### Tuning the mean nearest-neighbour distance of AlN (wurtzite) by biaxial strain in the (0001) plane

Goal: find the biaxial strain in the (0001) plane at which the mean nearest-neighbour distance of AlN (wurtzite) reaches 1.8722 Å, within 0.0010 Å. Calculated with MEAM in LAMMPS. The available settings are -2.4, -1.6, -0.8 and 0 %. Nothing in between can be run.

First run at 0 %: 1.8930 Å. The result is too high. From physics, stretching a crystal usually moves its atoms apart. So the search goes to -1.6 %. It gives 1.8792 Å. A line through the last two points hits the target near -2.41 %. Closest option is -2.4 %. Got 1.8726 Å. This meets the target of 1.8722 Å. Done after three runs.